# Setting the volume per atom of MoSe2 (P6_3/mmc) by variation of biaxial strain in the (11-20) plane

A search was made for the biaxial strain in the (11-20) plane that brought the volume per atom of MoSe2 (P6_3/mmc) to 21.326 Å³, within 0.080 Å³, using calculations with rVV10 in the unnamed plane-wave code. Only the settings -1.5, 0, +1.5 and +3 % were accessible to the calculations.

The search began at +3 %, where the result was 22.440 Å³. The current value was too high, and because stretching a crystal usually gives it more volume, the search turned to the side this implied. At +1.5 % the result was 21.878 Å³. The last two results, joined by a straight line, pointed to roughly 0.0 %. Since 0 % was the nearest available setting, the run was made there, giving 21.338 Å³. This met the target of 21.326 Å³ within the tolerance, and no further runs were made.